At what pressure does V2O5 (Pmmn) reach an electronic permittivity of 5.70, to within 0.02? To find out, we run PBE+D3(BJ) calculations in VASP 6.6.1 at several settings. The set of settings that can be run is fixed to 0, 0.5, 1 and 2 GPa.

At 0 GPa, the first calculation comes out at 5.59.

With the first run at the end of the range already too low, every remaining candidate lies on one side. The workflow picks 1 GPa and obtains 5.77.

From the last two runs, a linear estimate lands at about 0.61 GPa. The closest setting we have is 0.5 GPa. There the value is 5.69.

Since the value is within the tolerance, the workflow stops at this point.